# Searching among sheets that contain selenium for a given energy above the bulk

One of 10 sheets that contain selenium is wanted whose energy above the bulk is 0.21 J/m² within 0.01 J/m². The energy above the bulk comes from HSE06+D3 runs in VASP, one crystal per run. Earlier calculations give the following layer spacings for the candidates.

| candidate | form | layer spacing (Å) |
|---|---|---|
| ZrSn3Se8 | 2 layers | 6.381 |
| In2TeSe | 2 layers | 9.091 |
| BiSe2 | 3 layers | 4.883 |
| HfSe2 | 2 layers | 6.534 |
| Mg2Al2Se5 | 2 layers | 16.064 |
| Mo4Se7S | 2 layers | 6.554 |
| AlIn2Se3 | 2 layers | 8.547 |
| AsSe2 | 2 layers | 5.322 |
| MgPSe3 | 3 layers | 6.787 |
| Hf2TiSe4S2 | 2 layers | 6.237 |

In earlier results for sheets that contain selenium, layer spacings and energies above the bulk mostly move in opposite directions: a larger layer spacing, a lower energy above the bulk. The selection follows this trend. First run: In2TeSe, giving 0.19 J/m². The value falls short of the target, so the next candidate has a smaller layer spacing. AlIn2Se3, at 8.547 Å, gives 0.18 J/m². The result for AlIn2Se3 moved away from the target, against the rule of thumb, so the layer spacing is not all that matters. Since that is too low, Mo4Se7S, with a smaller layer spacing of 6.554 Å, is next. Result: 0.36 J/m². Too high, so next comes a crystal with a larger layer spacing: MgPSe3, at 6.787 Å. It gives 0.21 J/m². This is the crystal that was looked for. Total: four runs.